## Searching crystals of four elements for a target longitudinal speed of sound

Among 15 crystals of four elements, one with a longitudinal speed of sound of 5.774 km/s (tolerance 0.100 km/s) is sought. Each candidate is calculated separately, PBEsol in the unnamed code. Known mean nearest-neighbour distances of the candidates, from earlier calculations:

```
candidate	structure	mean nearest-neighbour distance (Å)
Ti2Pd3MoGe3	Amm2	2.528
InCuSeS	C2	2.378
HfTa2CN2	P3m1	2.202
HfNb2VN4	P-6m2	2.154
Mn3Cd2Re3Ge4	Cmmm	2.551
RbSr2AsBr2	P-6m2	3.210
MgZr2P3Cl	P4/mmm	2.587
Al5SbAs3P	R3m	2.450
ZrV2CN2	Imm2	2.052
RbKNb2O6	R3m	2.071
BeAl2SiAs4	I-42m	2.331
Fe6SiGeB	P-6	2.240
ZrHfTiN3	I4mm	2.169
ZrTaAlC	P6_3mc	2.370
GaIn4Sb2P3	Imm2	2.591
```

Earlier results for crystals of four elements show that those with a larger mean nearest-neighbour distance mostly have a lower longitudinal speed of sound. This guides the choice of the next candidate.

ZrHfTiN3 is calculated first and gives 7.396 km/s.

Too high. Ti2Pd3MoGe3, whose mean nearest-neighbour distance is 2.528 Å, is larger in mean nearest-neighbour distance and gives 5.669 km/s.

Below target. Next is Al5SbAs3P, with a smaller mean nearest-neighbour distance of 2.450 Å: 5.756 km/s.

This crystal meets the target within the tolerance. The search stops here.